I want to find, among 9 crystals of space group P6_3/m, one with an elastic constant C44 of 99.93 GPa within 2.00 GPa. Each candidate is calculated separately with PBE in the unnamed code. Here is the formation energy of each candidate as known from earlier calculations.

```
candidate  formation energy (eV/atom)
Sn3P4                            0.24
Ge3Sb4                           0.24
Sr3AlN3                         -0.78
Sr3GaN3                         -0.62
Hf3Ru2                          -0.21
Sc3Ru2                          -0.28
Ge3N4                            0.00
Sn3N4                            0.35
Si3N4                           -1.06
```

In earlier results for crystals of space group P6_3/m, the elastic constant C44 is mostly lower when the formation energy is higher. This tells me which candidate to try.

My first choice is Sn3P4, which gives 13.35 GPa. The result is below the target. Next I try Si3N4, whose formation energy is lower (-1.06 eV/atom), and obtain 99.67 GPa. The result is within the tolerance, so this is the crystal I wanted.